### Search among films that contain strontium for a target ionisation energy

Search over 9 films that contain strontium for an ionisation energy of 5.76 eV, within 0.10 eV. Method: LDA. Program: Quantum ESPRESSO. One candidate per run. Band gap for each candidate, from earlier calculations:

| candidate | crystal structure | film | band gap (eV) |
|---|---|---|---|
| Sr2ZrTiO6(100) | I4/m | 11.1 Å | 3.07 |
| SrTiO3(100) | I4/mcm | 5.4 Å | 3.25 |
| Sr2MgWO6(100) | I4/m | 11.0 Å | 1.87 |
| Sr2CaF6(11-20) | P-3m1 | 3.9 Å | 6.02 |
| Sr3Ca2O5(010) | C2/m | 3.5 Å | 2.12 |
| BaSrCuO3(010) | Imm2 | 8.0 Å | 0.76 |
| SrS(001) | rock salt | 14.8 Å | 2.16 |
| SrAgAs(11-20) | P6_3/mmc | 4.4 Å | 0.59 |
| Sr2HfTiO6(100) | I4/m | 8.3 Å | 3.05 |

Trend for films that contain strontium: larger band gap, mostly higher ionisation energy. Used to guide the search.

Run 1 is Sr2CaF6(11-20). Its ionisation energy comes out as 7.42 eV. That is too high. So the next candidate has a smaller band gap: SrTiO3(100), with 3.25 eV. It gives 5.84 eV. SrTiO3(100) meets the target with 5.84 eV. The search took two runs.